To find out which strain along [010] under uniaxial stress brought the minimum direct gap of Ta2O5 (Cmmm) to 2.746 eV (within 0.009 eV), I did a series of calculations in SIESTA 5.4.2 with LDA. I was limited to runs at -2, -1, 0, +1 and +2 %, so no intermediate settings were tried.

I started at 0 %, which gave 2.700 eV. The result fell short of the target, and I did not yet know which way to go, so I ran -2 % next to find out. It gave 2.598 eV.

A linear estimate from the previous two points gave about +0.9 %. I ran the nearest available setting, +1 %, which gave 2.743 eV. That was within the tolerance of the target, so the search stopped there.

Below is the full list of runs, in the same order as they were made.

| strain (%) | minimum direct gap (eV) |
|---|---|
| 0 | 2.700 |
| -2 | 2.598 |
| 1 | 2.743 |